## Finding a target shear modulus among crystals that contain carbon

The question was which of 8 crystals that contain carbon had a shear modulus of 104.3 GPa, within 6.0 GPa. We calculated the shear modulus one candidate at a time, with MACE-MPA-0 in MACE 0.3.16. The formation energy of every candidate was already known from earlier calculations. Here they are.

```
candidate          formation energy (eV/atom)
TaW2Mo3C6 (P3m1)                        -0.13
In2CS (R3m)                              0.29
Si5CN8 (R-3m)                           -0.37
Nb6CN2 (P-31c)                          -0.74
CrMoCN (Cm)                             -0.20
Ge3Pb4C (Amm2)                           0.59
TiAl2Mo3C2 (P3m1)                       -0.36
HfTaC2 (P2/m)                           -0.89
```

We relied on a trend seen in crystals that contain carbon. Where the formation energy was higher, the shear modulus was mostly lower. The next candidate was picked on that basis.

The search began with CrMoCN, which gave 90.2 GPa. The value fell short, so we moved to a lower formation energy. TiAl2Mo3C2, at -0.36 eV/atom, gave 101.1 GPa. This was the one. It met the target of 104.3 GPa, and the search ended after two runs.